## Matching a required work function within films with (100) faces that contain tin

Which of 12 films with (100) faces that contain tin has a work function of 4.764 eV, within 0.040 eV? The work function is calculated with PBEsol in GPAW, one candidate at a time. Earlier calculations have given the mean nearest-neighbour distance for every candidate. These values are collected below.

```
candidate        crystal structure                    film  mean nearest-neighbour distance (Å)
GaSn2Pb2(100)                 P2/c                  18.3 Å                                 2.90
Si2Sn(100)                  I4/mmm                   8.3 Å                                 2.63
Mn2CuSn(100)                  Ama2                   4.3 Å                                 2.59
CuAgPdSn(100)               Pmn2_1                   6.8 Å                                 2.72
Ni2CuSn(100)                  Ama2                   8.5 Å                                 2.52
Ta2AlGa4Sn(100)                  –  8 Å, Sn at the surface                                 2.70
InCuAgSn(100)               Pmn2_1                   6.2 Å                                 2.61
Si3Sn2C(100)                  Imm2                  11.2 Å                                 2.14
Li2Sn5(100)                 P4/mbm                   5.1 Å                                 2.91
Cu2AuSn(100)                  Ama2                   4.3 Å                                 2.61
BaZn2Sn2(100)               P4/nmm                   9.5 Å                                 2.86
Cu2AgSn(100)                Pmn2_1                   4.4 Å                                 2.62
```

The choice is guided by earlier results for films with (100) faces that contain tin, in which the work function is mostly smaller where the mean nearest-neighbour distance is larger.

The first candidate is Si2Sn(100), and its work function comes out as 4.534 eV.

Too low a value calls for a smaller mean nearest-neighbour distance, and Ni2CuSn(100), with 2.52 Å, is calculated next, yielding 4.773 eV.

Ni2CuSn(100) meets the target with 4.773 eV, after two runs.